This section describes a search among 10 crystals of space group Pnnm for a lattice thermal conductivity at 300 K of 24.7 W/(m K), within a tolerance of 0.6 W/(m K). Each candidate was calculated in turn with PBEsol as implemented in VASP.

The mean atomic mass of every candidate is known in advance and is listed below.

| candidate | mean atomic mass (u) |
|---|---|
| RuP2 | 54.3 |
| RuSe2 | 86.3 |
| FeP2 | 39.3 |
| OsSb2 | 144.6 |
| FeAs2 | 68.6 |
| FeSe2 | 71.3 |
| OsAs2 | 113.4 |
| OsSe2 | 116.1 |
| OsP2 | 84.1 |
| RuAs2 | 83.6 |

The choice is guided by earlier results for crystals of space group Pnnm: those with a higher mean atomic mass mostly have a lower lattice thermal conductivity at 300 K.

1. For the first candidate, RuP2, the calculation yields a lattice thermal conductivity at 300 K of 45.5 W/(m K).
2. The value lies above the target. A crystal with a higher mean atomic mass is therefore next: RuSe2, whose mean atomic mass is 86.3 u. It gives 34.6 W/(m K).
3. Fitting a straight line to the last two results gives a mean atomic mass of about 115.4 u for the target. The next candidate is OsSe2 (116.1 u), the nearest one remaining, which gives 33.3 W/(m K).
4. Since the result is too high, we moved to a higher mean atomic mass and calculated OsSb2 (144.6 u), obtaining 24.9 W/(m K).

This crystal is the one we were looking for, and the search ends here.